Picking one of the crystals of space group P4/nmm by its transverse speed of sound

Which of 12 crystals of space group P4/nmm has a transverse speed of sound of 2.9 km/s, within 0.1 km/s? To find out, I calculated the transverse speed of sound for one candidate at a time. I used MACE-MPA-0 in MACE.

Earlier calculations provide the volume per atom of all candidates. These values are listed below.

| candidate | volume per atom (Å³) |
|---|---|
| NaGaSi | 20.92 |
| HfTiC2 | 11.55 |
| BaSrZrSnO6 | 14.70 |
| HfNiGe | 15.79 |
| LiNdSO | 16.91 |
| Li2ZrSiO5 | 11.25 |
| KSrZrNbO6 | 14.13 |
| ZrSiO | 13.35 |
| TiPdSi | 15.65 |
| HfTiN2 | 10.79 |
| TaCrN | 11.16 |
| Co2Ni | 10.92 |

The choice of candidate follows earlier results. For crystals of space group P4/nmm, the transverse speed of sound mostly falls as the volume per atom rises.

The search begins with BaSrZrSnO6. Its transverse speed of sound is 3.7 km/s.

This result is too high. So the next candidate should have a larger volume per atom. I chose LiNdSO, with a volume per atom of 16.91 Å³. It gives 3.0 km/s.

The result lies within the tolerance. This crystal is the answer, found after two runs.